Goal: find the strain along [001] under uniaxial stress at which the mean nearest-neighbour distance of Cu2AgSn (Pm) reaches 2.6750 Å, within 0.0006 Å. We run r2SCAN calculations in VASP. The only settings we can calculate are 0, +1.2, +2.4 and +3.6 %.

The run at +1.2 % gives 2.6737 Å. The result lies below the target. To find out which way to go, we run at +3.6 % and get 2.6678 Å.

After a step the wrong way, we try the other side at 0 %, which gives 2.6765 Å. Between the neighbouring settings 0 % and +1.2 %, the result passes 2.6750 Å, but neither run lands within the tolerance. The closest setting is +1.2 % with 2.6737 Å. A linear estimate places the target at roughly +0.6 %.